This search looks for the biaxial strain in the (0001) plane that brings the volume per atom of AlGa3InP5 (R3m) to 21.903 Å³, to within 0.040 Å³, using PBEsol calculations in the unnamed code. The set of permitted settings is limited to 0, +0.75, +1.5 and +2.25 %.

The initial run is made at +0.75 % and gives 21.428 Å³.

+1.5 % is chosen next because the value is too low and stretching a crystal usually gives it more volume. The calculation returns 21.669 Å³.

The last two runs define a straight line that meets the target at about +2.23 %. The nearest possible setting, +2.25 %, yields 21.912 Å³.

With this result inside the tolerance, the workflow finishes after three runs.